## A target effective hole mass among sheets that contain tin

Which of 13 sheets that contain tin has an effective hole mass of 0.54 mₑ, within 0.10 mₑ? To find out, we calculate the effective hole mass with r2SCAN in VASP, one candidate at a time. The table below lists the minimum direct gap for each candidate, taken from earlier calculations.

| candidate | minimum direct gap (eV) |
|---|---|
| CdSn3O4 | 1.7 |
| CdSnS2 | 2.4 |
| HfSn2Se3S3 | 1.3 |
| GeSn2Se3S3 | 1.4 |
| ZnSn3O4 | 3.0 |
| CdSnTe2 | 1.5 |
| TiSn3S8 | 1.3 |
| Sn2PNCl2 | 1.0 |
| PtSnSe3S | 1.3 |
| ZrSn2S6 | 1.4 |
| SnO2 | 4.0 |
| HfSn3S8 | 1.6 |
| ZrHfSn2Se8 | 1.3 |

Among sheets that contain tin, earlier results show that the effective hole mass is mostly larger when the minimum direct gap is larger. This guided which candidate we tried.

1. We begin the search with PtSnSe3S and obtain an effective hole mass of 0.42 mₑ.
2. Since we are below the target, we look for a larger minimum direct gap. For GeSn2Se3S3 it is 1.4 eV, and the result is 0.54 mₑ.

This crystal fulfils the target of 0.54 mₑ. It is the one we were looking for, found after two runs.